We look among 16 crystals that contain palladium for one with a product of resistivity and mean free path of 6.302 ×10⁻¹⁶ Ω m², within 0.300 ×10⁻¹⁶ Ω m². Each candidate is calculated separately with PBEsol in VASP. Earlier calculations give the Fermi velocity of each candidate, as listed in the table below.

| candidate | structure | mean Fermi velocity (×10⁵ m/s) |
|---|---|---|
| LiGa2Pd | Heusler | 10.662 |
| Ni2Pd | Immm | 2.471 |
| InAu2Pd | P3m1 | 7.522 |
| Ni3Pd | P4/mmm | 2.382 |
| Li2AlPd | F-43m | 8.543 |
| PdPt | R-3m | 3.490 |
| MnFeNiPd | P3m1 | 2.679 |
| Ni2PdPt | I-4m2 | 2.505 |
| InPd2Sb | P-6m2 | 7.332 |
| InCuPd2 | I4/mmm | 10.222 |
| InAuPd2 | P3m1 | 5.285 |
| Hf2Pd | I4/mmm | 4.842 |
| TiPd2 | Immm | 3.846 |
| CoNi2Pd | P3m1 | 2.425 |
| PdPt2 | I4/mmm | 3.419 |
| PdRu3 | Cu3Au type | 5.194 |

For crystals that contain palladium, earlier results suggest a simple rule: a higher Fermi velocity usually means a larger product of resistivity and mean free path. We let this rule steer the search. The first calculation, for Li2AlPd, gives 8.217 ×10⁻¹⁶ Ω m². The value exceeds the target. Next is InPd2Sb, with a lower Fermi velocity, namely 7.332 ×10⁵ m/s. The calculation gives 10.069 ×10⁻¹⁶ Ω m². Against the expected trend, InPd2Sb takes us further from the target. The Fermi velocity alone does not decide the outcome, and we go on. Since the value is too high, we choose TiPd2, which has a lower Fermi velocity of 3.846 ×10⁵ m/s. The calculation yields 12.569 ×10⁻¹⁶ Ω m². The result for TiPd2 moved away from the target, against the rule of thumb. So the Fermi velocity is not all that counts, and we continue the search. Since the result is above the target, we pick Ni3Pd, with a lower Fermi velocity of 2.382 ×10⁵ m/s. Result: 5.351 ×10⁻¹⁶ Ω m². Drawing a straight line through the last two results, we expect the target at a Fermi velocity of roughly 2.575 ×10⁵ m/s. We take Ni2PdPt (2.505 ×10⁵ m/s) and obtain 6.314 ×10⁻¹⁶ Ω m². This is within the tolerance: Ni2PdPt, with 6.314 ×10⁻¹⁶ Ω m², is the crystal we were looking for.